Among 12 crystals of space group P4/mmm that contain nitrogen, we look for one with a longitudinal speed of sound of 9.22 km/s, to within 0.09 km/s. Candidates are calculated one after another with PBE in VASP 6.6.1.

Each candidate comes with its mean atomic mass, which is already known:

```
candidate  mean atomic mass (u)
HfNbN2                    74.85
HfVN2                     64.36
La2PN                     80.70
Y2PN                      55.70
Sc2PN                     33.72
TiTaCN                    63.71
ScInN2                    46.95
Mn6Ga2CN                  49.51
TiCrN2                    31.97
Zr2CN                     52.12
YSc2AlN4                  32.73
Nb2CN                     52.96
```

Earlier results hold a useful trend for crystals of space group P4/mmm that contain nitrogen. Their longitudinal speeds of sound mostly fall as their mean atomic masses rise, so a higher mean atomic mass points to a lower longitudinal speed of sound, and this guides the choice. The first candidate is Sc2PN, with a longitudinal speed of sound of 8.19 km/s. The result is too low. With a lower mean atomic mass of 31.97 u, TiCrN2 is next and gives 9.18 km/s. The match is within the tolerance, so the search over crystals is complete.